The pressure at which BaSnN3 (cubic perovskite) reaches a target mean nearest-neighbour distance

We look for the pressure that brings the mean nearest-neighbour distance of BaSnN3 (cubic perovskite) to 2.3057 Å within 0.0020 Å, calculating with PBE in VASP. The possible settings for a run are limited to 0, 1.5, 3 and 6 GPa, so the answer has to be found among these values.

We begin at 0 GPa, which yields 2.3252 Å. So far the result is too high. It is known that pressure usually brings the atoms closer together. The search therefore continues with 3 GPa, and the calculation returns 2.3046 Å. This value satisfies the tolerance, so the protocol stops at this point.